Target: a mean nearest-neighbour distance of 2.038 Å (tolerance 0.001 Å) for CaTiO3 (Pnma), to be reached by adjusting the biaxial strain in the (001) plane. Method r2SCAN, code VASP 6.6.1. Calculations are limited to -1, 0, +1 and +2 %.

Run 1, at 0 %: 2.036 Å.
Stretching a crystal usually moves its atoms apart. With the value too low, +1 % is the next setting, and it yields 2.042 Å.
0 % and +1 % are adjacent and their results straddle 2.038 Å. Neither is close enough. 0 % gives the smaller deviation, with 2.036 Å. On a straight line, 2.038 Å would be reached at about +0.3 %.